## Finding the share of Se replaced by S that gives Cd4TeSe3 (Cm) a wanted lattice parameter a

The task: find the share of Se replaced by S at which Cd4TeSe3 (Cm) has a lattice parameter a of 15.92 Å, to within 0.02 Å. Each run is an LDA calculation in CP2K. The choice is limited to 0, 33.3, 66.7 and 100 %, the only settings at which runs can be made.

Start with 0 %: the result is 16.08 Å. The first result, taken at an end of the range, was too high. That leaves settings on one side only, so we go on with 33.3 %, which yields 15.92 Å. That meets the target: 33.3 % gives 15.92 Å, after two runs.